# Finding the strain along [001] under uniaxial stress that gives Sr2ZrTiO6 (Fm-3m) a target density

This workflow looks for the strain along [001] under uniaxial stress that brings the density of Sr2ZrTiO6 (Fm-3m) to 5.114 g/cm³, with a tolerance of 0.004 g/cm³. The calculations use MACE-MPA-0 in MACE 0.3.16. Calculations are possible at -3, -2, -1 and 0 %. Settings in between these values are not covered.

Starting at 0 %, the calculation returns 5.061 g/cm³.

A result that is too low can be corrected with a known relation, namely that stretching a crystal usually lowers its density. Following it, the search continues at −2 %, which gives 5.115 g/cm³.

The search is complete after two runs, because this value is within the tolerance.

If the results are interpolated, the setting for exactly 5.114 g/cm³ comes out at about −1.96 %.